Which of 13 crystals that contain aluminium had a formation energy of -0.6123 eV/atom, within 0.0500 eV/atom? The formation energy was calculated for one candidate at a time with PET-OMAD-S in UPET.

Below are the candidates together with their volume per atom, as found in earlier calculations.

```
candidate           volume per atom (Å³)
Al3Ga2As2P3 (Cm)                  21.286
Al4BiSb2As (I-42m)                28.063
YAlN2 (R3m)                       14.106
AlGa3Sb4 (R3m)                    28.664
YAl5N6 (P-3m1)                     9.252
Al3Ru4Ge (Im-3m)                  13.132
Al6GaBP8 (P-42m)                  19.139
Al2B3SbN4 (Cm)                    10.274
Al2Ga2InP5 (I-4m2)                21.249
GaAlAs2 (P-4m2)                   22.836
BaAl2C2 (P-3m1)                   15.124
Al4AsP3 (R3m)                     21.041
ScAlB2N4 (P3m1)                    8.973
```

For crystals that contain aluminium, earlier results suggested that a larger volume per atom usually meant a higher formation energy, so the search followed that lead.

The search began with Al3Ga2As2P3, which gave -0.4496 eV/atom.

Too high, and the search moved to a smaller volume per atom, choosing Al4AsP3 (21.041 Å³), which gave -0.5291 eV/atom.

The value was too high, pointing to a smaller volume per atom. The next candidate, Al6GaBP8 with 19.139 Å³, gave -0.4591 eV/atom.

The result for Al6GaBP8 moved away from the target, against the rule of thumb, so the volume per atom was not all that counted. The search went on. Since the value was above the target, BaAl2C2 was tried next, with a smaller volume per atom of 15.124 Å³. The result was 0.0137 eV/atom.

Contrary to the rule of thumb, BaAl2C2 took the value further from the target. The volume per atom alone did not decide the outcome, and the search continued. Since the value was above the target, YAl5N6 was tried next, with a smaller volume per atom of 9.252 Å³. The result was -1.3149 eV/atom.

Joining the last two results with a straight line suggested a volume per atom near 12.357 Å³. Al3Ru4Ge, at 13.132 Å³, was the nearest remaining choice and gave -0.5921 eV/atom.

This was the crystal in question, since its value lay within the tolerance of the target.